At what biaxial strain in the (110) plane does the volume per atom of Si (diamond) reach 20.564 Å³, within 0.040 Å³? Calculations with CHGNet 0.3.0 in the chgnet package are used to answer this. Results can be obtained at -1.5, -0.75, 0, +0.75 and +1.5 % and at no other setting.

A first run at 0 % gives 20.358 Å³. It is known that stretching a crystal usually gives it more volume. With the current value too low, the appropriate next setting is therefore +1.5 %, giving 20.804 Å³. Drawing a straight line through the two latest results gives roughly +0.69 %. The run is made at +0.75 %, the nearest available, and returns 20.585 Å³. The result meets the target within the tolerance, and the search stops here, after three runs.

All runs are summarised in the table below, in chronological order.

```
strain (%),volume per atom (Å³)
0,20.358
1.5,20.804
0.75,20.585
```